Screening films that contain rubidium for a target minimum direct gap

For 9 films that contain rubidium, the minimum direct gap is computed candidate by candidate with PBE in Quantum ESPRESSO until one reaches 2.2 eV within 0.2 eV. Previously calculated mean nearest-neighbour distances for all candidates are as follows.

| candidate | crystal structure | film | mean nearest-neighbour distance (Å) |
|---|---|---|---|
| Rb2S(111) | antifluorite | 18.1 Å | 3.39 |
| RbKGeF6(11-20) | P3m1 | 11.7 Å | 2.03 |
| CsRbGeF6(110) | F-43m | 6.4 Å | 2.09 |
| RbCuTe(100) | P4/nmm | 7.1 Å | 2.88 |
| RbF(001) | rock salt | 17.2 Å | 2.84 |
| Rb2TiCl6(111) | Fm-3m | 5.9 Å | 2.60 |
| RbAu(110) | CsCl type | 8.9 Å | 3.59 |
| Cs4RbF5(010) | C2/m | 4.3 Å | 2.71 |
| RbKS(111) | – | 9 Å, K at the surface | 3.35 |

Previous results for films that contain rubidium establish a tendency for the minimum direct gap to be smaller where the mean nearest-neighbour distance is larger. The search makes use of this.

1. The first calculation, for RbCuTe(100), yields 0.9 eV.
2. The result is too low. Next is a crystal with a smaller mean nearest-neighbour distance: Rb2TiCl6(111), with 2.60 Å. It gives 2.3 eV.

With this result, the crystal matching the target of 2.2 eV is found.